At which biaxial strain in the (010) plane does the density of InAg2Sn (Cmmm) reach 8.514 g/cm³, within 0.020 g/cm³? Calculations with PBE in Quantum ESPRESSO answer this. Calculations are available only at -2, -1, 0, +1 and +2 %.

At 0 %, the first run gives 8.652 g/cm³. So far the result is too high, and stretching a crystal usually lowers its density. The search therefore continues with +1 %, giving 8.570 g/cm³. The last two runs, joined by a straight line, point to about +1.7 %. At +2 %, the nearest available setting, the value is 8.508 g/cm³. The result is within the tolerance, and no further run is needed.

All runs described above are collected here in order.

```
strain (%)  density (g/cm³)
0                     8.652
1                     8.570
2                     8.508
```